I wanted to know at which pressure the mean nearest-neighbour distance of Hf2N (rutile) would come to 2.15 Å, within 0.01 Å. This was worked out with PBEsol calculations in VASP. Because runs were possible at 0, 4, 8 and 16 GPa only, the search was restricted to this set of settings.

The search began at 0 GPa, with a result of 2.21 Å.

At this point the value was too high. From physics, pressure usually brings the atoms closer together. Following this, 8 GPa was run next and gave 2.18 Å.

From a straight line through the two most recent runs, the target lay at about 16.0 GPa. The next run was made at 16 GPa, the nearest available setting, and gave 2.15 Å.

This met the target of 2.15 Å within the tolerance, so the search was complete.